We had 12 crystals that contain niobium and wanted one with a minimum direct gap of 4.135 eV, give or take 0.100 eV. Each candidate took its own PBE0@PBE calculation in GPAW, one after the other. The structures we used had already been relaxed with PBE, a different method from the one used here.

What we knew going in was the mean atomic mass of each candidate, shown below.

```
candidate,structure,mean atomic mass (u)
NaLiTaNbS6,R3,49.61
Rb2TaNbO6,P4/mmm,54.08
YNbO4,P-4m2,40.97
YNbO4,Cmmm,40.97
NbAlO4,P-4m2,30.65
LiTaNbAgO6,R3,48.47
TaNbN2,C2,75.47
NaLiNbSbS6,R3,43.70
NbBrO2,P4/mmm,51.20
Nb2Pd3Se8,Pbam,87.45
Na2TaNbO6,R-3,41.58
TaNbAg2O6,P4/mmm,58.56
```

The choice was guided by earlier results for crystals that contain niobium, where those with a higher mean atomic mass mostly had a smaller minimum direct gap.

We picked NbAlO4 to start with, and it came out at 4.900 eV.

With the result above the target, we chose YNbO4 (P-4m2), which had a higher mean atomic mass at 40.97 u, and got 4.720 eV.

Joining the last two results with a straight line, we put the target at a mean atomic mass of roughly 74.51 u. We took TaNbN2, the closest one left at 75.47 u, and got 2.017 eV.

Going by a straight line through the two latest results, we wanted a mean atomic mass near 48.44 u. That pointed to LiTaNbAgO6, with 48.47 u, which gave 5.034 eV.

From the last two results, a straight line gave about 56.52 u as the mean atomic mass to aim for. Among the remaining crystals TaNbAg2O6 was closest, at 58.56 u, and it gave 4.103 eV.

So this crystal was the one, and the search ended.